## Search among point defects in crystals that contain cadmium for a target defect formation energy

The aim was to find which of 9 point defects in crystals that contain cadmium had a defect formation energy of 3.099 eV, within 0.100 eV. The defect formation energy was calculated for one candidate at a time with r2SCAN+rVV10 in the unnamed plane-wave code. Earlier calculations had already given the maximum shift of a host atom of every candidate. These values are listed below.

\begin{tabular}{lrrr}
\hline
candidate & crystal structure & defect & max. shift of a host atom (Å) \\
\hline
CdPbSeS & R3m & Se-on-Pb antisite, cell of 28 atoms & 0.30 \\
Mg2ZnCdO4 & P4/mmm & Cd-on-Zn antisite, cell of 32 atoms & 0.12 \\
Cd2SeS & P-4m2 & Se vacancy, cell of 31 atoms & 0.50 \\
ZnCdSeS & Pmm2 & Se-on-S antisite, +0.75\% biaxial strain in the (100) plane, cell of 32 atoms & 0.09 \\
Cd4PbS5 & C2/m & S vacancy (next to 6 Cd), cell of 29 atoms & 0.48 \\
CdPbPF & P4/nmm & Cd-on-Pb antisite, cell of 32 atoms & 0.12 \\
CdCu2SnS4 & I-42m & Cd vacancy, cell of 31 atoms & 0.19 \\
ZnCdTeSe & Cm & Cd-on-Te antisite (site 2 of 3), cell of 24 atoms & 0.80 \\
CdHgS2 & R3m & S vacancy (next to 1 Cd and 3 Hg), cell of 27 atoms & 0.69 \\
\hline
\end{tabular}

The choice was guided by earlier results for point defects in crystals that contain cadmium, in which a larger maximum shift of a host atom mostly went with a higher defect formation energy.

The calculation for the S vacancy in CdHgS2, taken first, gave 1.823 eV.

This was too low, so a crystal with a larger maximum shift of a host atom came next: the Cd-on-Te antisite in ZnCdTeSe, whose maximum shift of a host atom was 0.80 Å. It gave 3.009 eV.

This was the crystal that was sought, and the search stopped after two runs.